The target is an ionisation energy of 5.222 eV with a tolerance of 0.100 eV, among 12 films that contain oxygen. Calculations use PBEsol in VASP, one candidate at a time. From earlier calculations, the candidates have the following mean nearest-neighbour distances:

```
candidate         crystal structure                    film  mean nearest-neighbour distance (Å)
SiO2(001)                  P4_12_12                   5.2 Å                                1.572
Ga2CuAgO4(11-20)              P-6m2                   7.5 Å                                1.901
HfO2(100)                  I4_1/amd                   6.0 Å                                1.975
MgZnCdO3(11-20)                P3m1                   6.2 Å                                1.966
MgZn2O3(100)                     C2                   9.7 Å                                1.927
Si2SeO3(0001)                     –  7 Å, Se at the surface                                1.696
AlAgO2(11-20)                  R-3m                   5.8 Å                                1.869
MgSiO3(001)                    C2/m                  11.0 Å                                1.697
SiGeO4(010)                      Pc                  14.2 Å                                1.646
AlGaO3(11-20)                   R3c                   7.3 Å                                1.846
AlGaCu2O4(11-20)              P-3m1                   4.4 Å                                1.817
SrCuO2(001)                    Cmcm                   7.8 Å                                2.018
```

Earlier results for films that contain oxygen show that those with a larger mean nearest-neighbour distance mostly have a lower ionisation energy. This guides the choice. The search starts with SrCuO2(001), which yields 3.965 eV. This is too low, so the next candidate has a smaller mean nearest-neighbour distance: AlAgO2(11-20), at 1.869 Å. It gives 5.284 eV. This crystal is the match, and the search concludes.